**Searching bismuth-doped crystals for a target substitution energy**

10 bismuth-doped crystals are candidates. Target substitution energy: 7.419 eV, within 0.200 eV. Each is calculated in turn with PET-OMat-S+D3(BJ) in UPET.

Each candidate already has a calculated distance to the site's neighbours, listed below.

```
candidate  crystal structure                                                             defect  mean distance to neighbours (Å)
Mg8SiGe3               Pm-3m                                         Bi-doped, cell of 24 atoms                            2.926
CaF2                fluorite                                         Bi-doped, cell of 24 atoms                            2.509
MgTe                     R3m                                         Bi-doped, cell of 42 atoms                            2.765
MgGa2GeN4               Pmm2  Bi-doped, +2% biaxial strain in the (001) plane, cell of 32 atoms                            2.202
Cd5Te4S                  R3m                                         Bi-doped, cell of 30 atoms                            2.824
Sr3Ti2O7              I4/mmm                                         Bi-doped, cell of 48 atoms                            2.139
TiSiO4                 F-43m                                         Bi-doped, cell of 24 atoms                            2.155
WMo3Se6S2                 Cm                                         Bi-doped, cell of 24 atoms                            2.764
ZrPtS4                  P3m1                                         Bi-doped, cell of 24 atoms                            2.698
Mg2ZnCdO4               Pmm2                                         Bi-doped, cell of 32 atoms                            2.391
```

In earlier results for bismuth-doped crystals, the substitution energy is mostly lower when the distance to the site's neighbours is larger. This is used to pick candidates. Start with Bi-doped WMo3Se6S2. Its substitution energy is 5.051 eV. The result is too low, so Bi-doped CaF2 follows, its distance to the site's neighbours smaller at 2.509 Å. Result 7.479 eV. It is within tolerance, so this is the crystal sought.